We search 11 crystals that contain manganese for a maximum atomic spin moment of 3.10 μB, within 0.04 μB, with one WC calculation in Elk per candidate. Prior to these calculations, the structures were relaxed with PBEsol. The density of states near the Fermi level of each candidate, known from earlier calculations, is listed below.

```
candidate   structure  DOS within 0.2 eV of the Fermi level (states/eV per atom)
BaMn2Sn2       I4/mmm                                                        0.4
MnTe        NiAs type                                                        0.4
MnFe2Si       Heusler                                                        1.0
Ti3MnS6           R-3                                                        0.4
MnAl2        fluorite                                                        0.8
MnZn3      Cu3Au type                                                        0.6
MnCo        CsCl type                                                        0.9
MnZnTe2          R-3m                                                        0.5
MnNi2Si       Heusler                                                        0.7
BaMn2Pb2       I4/mmm                                                        0.4
MnS         NiAs type                                                        0.4
```

The choice uses the trend found earlier for crystals that contain manganese: a higher density of states near the Fermi level mostly comes with a smaller maximum atomic spin moment.

First, MnTe is calculated, giving 3.71 μB. The value exceeds the target, so MnNi2Si, with a higher density of states near the Fermi level of 0.7 states/eV per atom, comes next and gives 3.09 μB. This result is within tolerance of the target, so this is the crystal sought.